Finding the thickness of a film with (001) faces that gives Ta2O5 (C2/c) the wanted ionisation energy

The question here is at which thickness of a film with (001) faces the ionisation energy of Ta2O5 (C2/c) reaches 8.35 eV, within 0.02 eV. We answer it with PBEsol calculations in VASP. The available settings are 5.4, 8.1, 10.7 and 13.4 Å, and no others can be run.

Our first run is at 10.7 Å, with a result of 8.41 eV. That is too high, and from one run we cannot tell which way to go, so the second run is at 8.1 Å. It gives 8.35 eV. The target of 8.35 eV is met within the tolerance, and the search ends here.